Which share of In replaced by Ga gives In2AsP (Pmn2_1) a Debye temperature of 296 K, to within 5 K? Calculations with PET-OMAD-S in UPET are used to find out. Consider only 0, 25, 50, 75 and 100 %, since runs at any other setting are not possible here.

Start with 0 %. The result is 254 K. At the outermost setting the value is too low. The remaining candidates all lie on one side, and the next is 50 %. This run gives 293 K. This lies within the tolerance, and the search ends.